We now use the unnamed code and r2SCAN+D3(BJ) to find out at what pressure the minimum direct gap of MgSc2GeO6 (P2_1/c) comes to 5.24 eV, allowing a tolerance of 0.01 eV. A separate method, r2SCAN, was used to relax the crystal structures before these calculations were run. Only the following settings are available for the runs: 0, 5, 10 and 15 GPa.

At 5 GPa, the first run comes out at 5.14 eV. The value is too low, but with only one run we do not yet know which direction to take. A second run at 0 GPa gives 5.06 eV.

A straight line through the last two runs reaches the target at about 11.3 GPa. The nearest setting available is 10 GPa, which gives 5.23 eV. That is close enough to the target of 5.24 eV, and we can stop.